# Locating the biaxial strain in the (0001) plane at which ZrNb3C4 (R-3m) attains a required volume per atom

Using UPET with PET-OMAD-S, we determined which biaxial strain in the (0001) plane brings the volume per atom of ZrNb3C4 (R-3m) to 11.59 Å³, allowing a deviation of 0.04 Å³. Runs are available at -3, -1.5, 0, +1.5 and +3 % and at no other settings.

At 0 %, the calculated value is 11.40 Å³. Because stretching a crystal usually gives it more volume, a result that is too low points towards +1.5 %. The calculation at that setting gives 11.59 Å³. This meets the target within the tolerance, and the search is therefore complete.